# Finding a crystal with a chosen density of states near the Fermi level among films that contain antimony

The target is a density of states near the Fermi level of 0.51 states/eV per atom, within 0.01 states/eV per atom, among 9 films that contain antimony. Calculations with r2SCAN+rVV10 in the unnamed code were done for one candidate at a time.

For each of the candidates, the mean nearest-neighbour distance is known from previous calculations. These values are given below.

| candidate | crystal structure | film | mean nearest-neighbour distance (Å) |
|---|---|---|---|
| Cu3SbTe4(100) | I-42m | 15.1 Å | 2.553 |
| InCu2Sb(11-20) | P-6m2 | 6.3 Å | 2.549 |
| ThSb(001) | rock salt | 12.6 Å | 3.147 |
| Th2SbAs(001) | – | 13 Å, As at the surface | 3.052 |
| Th2BiSb(001) | – | 13 Å, Bi at the surface | 3.167 |
| NiSb2(010) | Pnnm | 15.7 Å | 2.503 |
| Rb2SbCl6(111) | Fm-3m | 5.8 Å | 2.711 |
| Th2SnSb(001) | – | 13 Å, Sn at the surface | 3.139 |
| In2AuSb3(010) | Imm2 | 7.0 Å | 2.762 |

For films that contain antimony, earlier results suggest that a larger mean nearest-neighbour distance usually goes with a higher density of states near the Fermi level. This trend helped to decide which candidate to try next.

1. First, In2AuSb3(010) was calculated, and the result is 0.93 states/eV per atom.
2. As this is too high, a crystal with a smaller mean nearest-neighbour distance was needed, and NiSb2(010), at 2.503 Å, gives 0.44 states/eV per atom.
3. Based on a straight line through the last two results, the mean nearest-neighbour distance needed is about 2.540 Å. The closest remaining candidate is InCu2Sb(11-20) (2.549 Å), giving 0.51 states/eV per atom.

This lies close enough to the target of 0.51 states/eV per atom, so the search ended with this crystal after three runs.